### Screening of crystals of space group Pm-3m for a target density of states near the Fermi level

From a set of 13 crystals of space group Pm-3m, a crystal with a density of states near the Fermi level of 0.684 states/eV per atom, within 0.030 states/eV per atom, is to be found by successive PBE calculations with ABINIT. The following table lists the candidates together with their mean nearest-neighbour distance, taken from earlier calculations.

```
candidate  mean nearest-neighbour distance (Å)
Mn3InC                                    2.14
ZnCo3C                                    2.02
Mn3AlC                                    2.06
Si                                        2.53
HfIn3N4                                   2.36
Mn3GaC                                    2.06
Sb                                        3.11
As                                        2.73
Cr3GaO                                    2.07
CdNi3N                                    2.09
Ge                                        2.71
Mg3CdN                                    2.37
Co3SnC                                    2.08
```

In previous results for crystals of space group Pm-3m, the mean nearest-neighbour distance and the density of states near the Fermi level tend to move in opposite directions, so a larger mean nearest-neighbour distance is taken to indicate a lower density of states near the Fermi level when candidates are selected.

1. The search begins with HfIn3N4, for which a density of states near the Fermi level of 0.267 states/eV per atom is calculated.
2. A smaller mean nearest-neighbour distance is sought next because the value is too low, and Mn3AlC, with a mean nearest-neighbour distance of 2.06 Å, gives 0.761 states/eV per atom.
3. A linear estimate from the last two results puts the target near a mean nearest-neighbour distance of 2.11 Å. The nearest remaining candidate, CdNi3N, with 2.09 Å, yields 0.702 states/eV per atom.

This crystal is therefore the one sought, and the search was ended after three runs.